Setting the minimum direct gap of WTe2 (single layer) by adjusting the strain along the line at right angles to a shortest lattice vector under uniaxial stress

The question here is at which strain along the line at right angles to a shortest lattice vector under uniaxial stress the minimum direct gap of WTe2 (single layer) reaches 1.181 eV, to within 0.008 eV. We answer it with PBEsol calculations in Quantum ESPRESSO. We can run calculations at -1.6, -0.8, 0, +0.8 and +1.6 % and at no other settings.

Starting at -1.6 %, the result is 1.265 eV.

With the first run at the end of the available range and its result too high, the search can only move one way. Next is 0 %, which gives 1.185 eV. This meets the target of 1.181 eV within the tolerance, so no further runs are needed.